The aim is to find the biaxial strain in the (010) plane at which AlGa2InP4 (Cm) has a volume per atom of 22.3 Å³, to within 0.1 Å³. Runs are made with PET-MAD-S 1.6 in UPET. Possible runs are restricted to the settings -2, -1, 0, +1 and +2 %.

We start at -1 % and obtain 21.3 Å³. The value so far is too low. Since stretching a crystal usually gives it more volume, the next setting should lie on the side that corrects this, so the next run uses 0 %. It gives 21.6 Å³.

From the last two results, a straight line meets the target at roughly +2.3 %. The run at +2 %, the closest available, gives 22.2 Å³. Since this lies within the tolerance, the setting is accepted and the search ends.